**Screening crystals that contain zinc for a chosen maximum atomic spin moment**

Task: find which of 11 crystals that contain zinc had a maximum atomic spin moment of 2.804 μB, within 0.200 μB. The maximum atomic spin moment was calculated with PBEsol in VASP 6.6.1, one candidate at a time.

For each candidate the volume per atom had been calculated before. The table gives these values.

```
candidate  structure  volume per atom (Å³)
ZnFe3C         Pm-3m                  10.4
ZnCuO2        P4/mmm                   9.4
DyZnPO          R-3m                  16.1
Mn6ZnInC2     P4/mmm                  11.2
Sm2VZnO6      P4/mmm                  11.3
ZnNi3O4         R-3m                   9.0
Zn2CrFe       P4/mmm                  12.8
ZnFeCo4O8        R3m                   9.2
Zn2CoAu       P4/mmm                  13.3
CaMnZn        P4/nmm                  20.4
MnZnAs        P4/nmm                  16.4
```

Earlier results for crystals that contain zinc showed that those with a larger volume per atom mostly had a larger maximum atomic spin moment. This guided the choice of candidates. First candidate: ZnNi3O4. Its maximum atomic spin moment came out as 1.277 μB. Below target, so the search went to Zn2CoAu, whose volume per atom of 13.3 Å³ is larger. Result: 0.226 μB. Against the rule of thumb, the value for Zn2CoAu moved further from the target. So the volume per atom was not the only factor, and the search continued. Result too low. Moved to a larger volume per atom with MnZnAs (16.4 Å³): 2.898 μB. That matched the target of 2.804 μB within the tolerance, and the search among crystals stopped here.